**Matching a required band gap within crystals that contain potassium**

Candidates are taken from 14 crystals that contain potassium and calculated one by one with Quantum ESPRESSO 7.5 at the r2SCAN level, until one has a band gap within 0.2 eV of 1.4 eV. Crystal structures were relaxed with PBEsol before these calculations.

The candidates and their known mean atomic mass:

| candidate | structure | mean atomic mass (u) |
|---|---|---|
| KLaSiCO6 | Pmn2_1 | 31.41 |
| KBrO3 | R3m | 33.40 |
| KClO3 | R3m | 24.51 |
| KZnF3 | cubic perovskite | 32.29 |
| RbKHg7 | P3m1 | 169.86 |
| RbKMg2F6 | P4/mmm | 28.72 |
| KNaH2O2 | Pm | 16.02 |
| KAg3Br4 | Pm-3m | 85.29 |
| K2Cd2O3 | P2_1/c | 50.14 |
| RbK5Cl6 | C2/m | 41.14 |
| K2Zn2O3 | P2_1/c | 36.71 |
| Rb4KNaAu2O2 | P4/mmm | 82.99 |
| KNa | CsCl type | 31.04 |
| K2ZnCdO3 | P2_1 | 43.43 |

Trend used for selection, valid for crystals that contain potassium: a higher mean atomic mass usually goes with a smaller band gap, according to earlier results. The search starts with KNaH2O2, which gives 3.5 eV. The result exceeds the target. The next choice, K2Cd2O3, has a higher mean atomic mass of 50.14 u and gives 1.0 eV. A straight line through the last two results puts the target at a mean atomic mass of about 44.68 u. Of the candidates left, K2ZnCdO3 comes nearest, at 43.43 u, and it gives 1.4 eV. Search complete: this crystal meets 1.4 eV.